We seek, among 11 crystals that contain indium, a crystal whose Young's modulus equals 182 GPa to within 9 GPa. Each candidate is computed in turn with PBEsol in the unnamed code. Earlier calculations give the formation energy of each candidate, as listed below.

| candidate | formation energy (eV/atom) |
|---|---|
| Sc2Ga5InN8 (P-42m) | -0.7271 |
| Al2In3P5 (Imm2) | -0.3512 |
| InAgTeSe (P1) | -0.2384 |
| Sc2AlIn2N5 (C2/m) | -0.9316 |
| La2InSi (Amm2) | -0.5909 |
| In2Ni3Sb (P6/mmm) | -0.1905 |
| Al2InCu3O6 (C2/m) | -1.7565 |
| TiInN2 (P4/mmm) | -0.5472 |
| YSc2InN4 (I4/mmm) | -1.3665 |
| AlGa2In3As6 (P31m) | -0.2396 |
| Ga5InP6 (Cm) | -0.3664 |

Earlier results for crystals that contain indium indicate that those with a higher formation energy mostly have a lower Young's modulus, which is used to guide the search.

The first candidate, YSc2InN4, gives a Young's modulus of 301 GPa.

A higher formation energy is needed, and Sc2Ga5InN8 (-0.7271 eV/atom) is calculated next, returning 178 GPa.

Matching the target of 182 GPa, this crystal is the one sought, found after two runs.